The task is to pick, from 14 crystals of four elements, a crystal whose maximum zone-centre phonon frequency without LO shift is 477.79 cm⁻¹, within 20.00 cm⁻¹. The maximum zone-centre phonon frequency without LO shift is computed with PET-OMAD-S in UPET 0.3.1, one candidate after another.

The mean atomic mass is already known for every candidate, as listed below.

| candidate | mean atomic mass (u) |
|---|---|
| HfAlWC (P-6m2) | 100.33 |
| AlBSbP (P3m1) | 47.63 |
| Cd6Te2SeS3 (P31m) | 92.07 |
| ZnBeHgTe3 (P3m1) | 109.63 |
| HgPbTeS (Pmm2) | 141.86 |
| YSc3In2N6 (C2/m) | 44.79 |
| In4Sb2AsP (Cm) | 101.09 |
| Mg2ZrTiS6 (R3) | 38.01 |
| AlIn2SbAs2 (Imm2) | 88.04 |
| Cd6Sn2TeSe7 (Pm) | 99.52 |
| SrCaW2S6 (P4/mmm) | 68.77 |
| ScGeSbTe4 (I-4m2) | 107.11 |
| CaSnB2O6 (R-3) | 27.64 |
| GaIn3Sb3As (Amm2) | 106.80 |

For crystals of four elements, earlier results show that those with a higher mean atomic mass mostly have a lower maximum zone-centre phonon frequency without LO shift. That helps decide which candidate to try next. First up is CaSnB2O6, and its maximum zone-centre phonon frequency without LO shift is 1211.72 cm⁻¹. This is too high. Going to a higher mean atomic mass leads to ZnBeHgTe3, at 109.63 u, which gives 463.83 cm⁻¹. This crystal matches the target within tolerance, which ends the search.